For Mn3SnN (R-3m), find the pressure that gives a lattice parameter c of 7.0306 Å, within 0.0200 Å. Method PBE, program VASP. The settings are limited to 0, 4, 8, 12 and 16 GPa.

Start at 0 GPa, giving 7.0808 Å.

The value is too high. Since pressure usually shortens the lattice parameters, the next setting is 4 GPa, which gives 6.9881 Å. No match. The target of 7.0306 Å sits between the results for the adjacent settings 0 GPa and 4 GPa, both outside tolerance. 4 GPa is closest with 6.9881 Å. A straight line between the two results meets the target at roughly 2.2 GPa.